We are looking for a crystal with a density of states near the Fermi level of 0.31 states/eV per atom, give or take 0.03 states/eV per atom, among 12 films that contain zirconium. Each candidate is calculated in turn with PBE, using Quantum ESPRESSO 7.5.

Values of mean nearest-neighbour distance already calculated for the candidates:

| candidate | crystal structure | film | mean nearest-neighbour distance (Å) |
|---|---|---|---|
| ZrTiCS(11-20) | R3m | 5.0 Å | 2.250 |
| ScZr3Si4(100) | Imm2 | 3.8 Å | 2.582 |
| SrZrAl2Ge2(010) | Imm2 | 4.2 Å | 2.670 |
| ZrN(10-10) | – | 8 Å, Zr at the surface | 2.242 |
| ZrTaC2(110) | P4/mmm | 4.6 Å | 2.205 |
| ZrTi2N3(10-10) | P-3m1 | 5.4 Å | 1.956 |
| ZrTiN2(100) | C2/m | 13.3 Å | 2.140 |
| Zr2HfMoC4(010) | Cm | 6.5 Å | 2.115 |
| Zr4TiC5(100) | C2/m | 9.5 Å | 2.171 |
| ZrTaCN(11-20) | P3m1 | 6.3 Å | 2.116 |
| ZrTiCrN3(010) | Imm2 | 8.8 Å | 2.089 |
| Zr3Hf(10-11) | – | 10 Å, Hf at the surface | 3.059 |

Among films that contain zirconium, a larger mean nearest-neighbour distance has mostly gone with a higher density of states near the Fermi level in earlier results. The search uses this as a guide. Starting with ZrTiN2(100): 0.38 states/eV per atom. That is too high, so a crystal with a smaller mean nearest-neighbour distance is next: Zr2HfMoC4(010), whose mean nearest-neighbour distance is 2.115 Å. It gives 0.40 states/eV per atom. Against expectation, Zr2HfMoC4(010) lands further from the target. Mean nearest-neighbour distance is evidently not the only factor, and the search continues. As the result is above the target, the next candidate should have a smaller mean nearest-neighbour distance. ZrTiCrN3(010), at 2.089 Å, comes out at 0.33 states/eV per atom. This crystal is the one sought, and the search ends.